# Finding the biaxial strain in the (0001) plane that gives SiGe (P-6m2) a chosen elastic constant C12

Task: find the biaxial strain in the (0001) plane at which SiGe (P-6m2) has an elastic constant C12 of 29.8 GPa, give or take 1.0 GPa. Each run uses PBEsol in Quantum ESPRESSO. Runs are only possible at 0, +1.2, +2.4 and +3.6 %.

The first run is at 0 %. It gives 45.7 GPa.

The first setting was the outermost one available. Its value was too high. So the remaining choices all lie on one side. We try +2.4 % next and obtain 30.2 GPa. That lies within the tolerance. The search is complete after two runs.